Here the question is which of 15 crystals of space group R3m reaches a density of 6.38 g/cm³ within 0.20 g/cm³, answered by calculating one candidate at a time with PBEsol in GPAW.

Each candidate's mean atomic mass, known before the search, is shown below.

| candidate | mean atomic mass (u) |
|---|---|
| Sn4Pb4TeSe3S4 | 112.27 |
| Mg2BiCl | 73.26 |
| K2Li2AsBr | 41.15 |
| Si4GeC5 | 24.50 |
| AlAuTe2 | 119.79 |
| Ga2BiAs | 105.84 |
| AuSbSeS | 107.44 |
| GaCuTe2 | 97.12 |
| Zn2SeS | 60.45 |
| K2TaNbO6 | 44.80 |
| TaNbW5Mo | 161.13 |
| TiCdAsP | 66.54 |
| Nb2Cd3SbP3 | 81.97 |
| AlInBiAs | 106.43 |
| Li2IBr | 55.17 |

The choice of candidates was guided by earlier results for crystals of space group R3m, in which those with a higher mean atomic mass mostly show a higher density.

For GaCuTe2, the first candidate, the result is 5.99 g/cm³.

Since the value is below the target, the next choice is AlInBiAs, whose mean atomic mass is higher at 106.43 u. The result is 5.92 g/cm³.

The result for AlInBiAs moved away from the target, contrary to the rule of thumb, so the mean atomic mass is evidently not all that counts. Since the value falls short, a candidate with a higher mean atomic mass comes next. That is AuSbSeS (107.44 u), which gives 6.36 g/cm³.

Hence this crystal is the one being looked for, and no further candidates need to be examined.